Screening crystals that contain nitrogen for a target band gap

Aim: a crystal among 13 crystals that contain nitrogen with a band gap of 1.2 eV, within 0.1 eV. Method: LDA in CP2K 2026.2, one candidate at a time. Known values of the mean nearest-neighbour distance, from earlier calculations, for each candidate:

| candidate | mean nearest-neighbour distance (Å) |
|---|---|
| Mg3SiGe2N6 (C2/m) | 2.0019 |
| Ti4CN (I-4m2) | 2.0394 |
| SiGe3N4O2 (P1) | 1.7142 |
| SiSn2N4 (P2_1/m) | 1.8402 |
| CuPN2 (I-42d) | 1.7455 |
| Al3Ga2InN6 (P31m) | 1.9092 |
| AlIn2B3N6 (P3m1) | 1.8248 |
| Sn2BrNF4 (Pmmm) | 2.1231 |
| Al8Sb3As4N (P3m1) | 2.3881 |
| Al3BN4 (P-43m) | 1.7213 |
| YIn4N5 (I4/m) | 2.2699 |
| GaInN2 (P3m1) | 1.9849 |
| TiSiN2F2 (Cmmm) | 1.8753 |

In earlier results for crystals that contain nitrogen, the ones with a larger mean nearest-neighbour distance have mostly shown a smaller band gap. This guides which candidate I try next. My first calculation is for TiSiN2F2. It gives 0.0 eV. The value is below the target. I move to Al3BN4, whose mean nearest-neighbour distance is smaller (1.7213 Å), and obtain 3.3 eV. Drawing a straight line through the last two results gives a mean nearest-neighbour distance of about 1.8193 Å for the target. Of those left, AlIn2B3N6 is closest, at 1.8248 Å. The result is 0.0 eV. A straight line through the last two results puts the target at a mean nearest-neighbour distance of about 1.7872 Å. Among the remaining candidates, CuPN2 comes nearest (1.7455 Å). It gives 1.9 eV. I stopped the search after four runs. The results and the search rule point to a mean nearest-neighbour distance between 1.7455 Å and 1.8248 Å for a crystal with a value near 1.2 eV, yet no candidate I have not yet computed lies in this interval. Of the crystals computed, CuPN2 came closest, with 1.9 eV.